To pin down the pressure at which WMoSeS3 (P3m1) had a lattice parameter c of 12.13 Å, within 0.02 Å, a series of rev-vdW-DF2 runs was made in CP2K. Only a fixed set of settings was available for the simulations: 0, 1, 2 and 3 GPa.

The first run, at 0 GPa, gave 12.55 Å. With the current value too high, the search drew on a basic fact: pressure usually shortens the lattice parameters. Following it, the next run was made at 1 GPa and gave 12.37 Å. A straight line through the last two runs reached the target at about 2.3 GPa. The nearest available setting was 2 GPa, which gave 12.24 Å. A linear estimate from the last two runs put the target near 2.8 GPa, so the run was made at 3 GPa, the closest setting available. It gave 12.13 Å. The value was within the tolerance of the target, which ended the search after four runs.